This section determines the biaxial strain in the (001) plane at which CaSe (rock salt) has a band gap of 3.677 eV, to within 0.009 eV, using G0W0@PBE calculations in VASP. The crystal structures were relaxed beforehand with a different method, PBEsol. Only a fixed set of settings could be run, namely -1.2, 0, +1.2 and +2.4 %.

I began at 0 %, which gave 3.575 eV.

The result lay below the target, and with only one run the direction was unclear. A run at +2.4 % gave 3.680 eV.

This falls within the tolerance, and the search was complete.